To find the strain along [100] under uniaxial stress that gives Al4CuAu (Cccm) a volume per atom of 16.374 Å³ within 0.020 Å³, I ran PBE calculations in CP2K 2026.2. Runs are possible only at -2.4, -1.2, 0, +1.2 and +2.4 %.

Starting at -2.4 % gives 16.134 Å³. The value so far is too low. Since stretching a crystal usually gives it more volume, the next run was -1.2 %, which gave 16.230 Å³.

The value moved toward the target but did not reach it. At +1.2 %, further along, it is 16.375 Å³. The result is within the tolerance. The search is finished after three runs. Interpolated between the runs, the value 16.374 Å³ falls at about +1.18 %.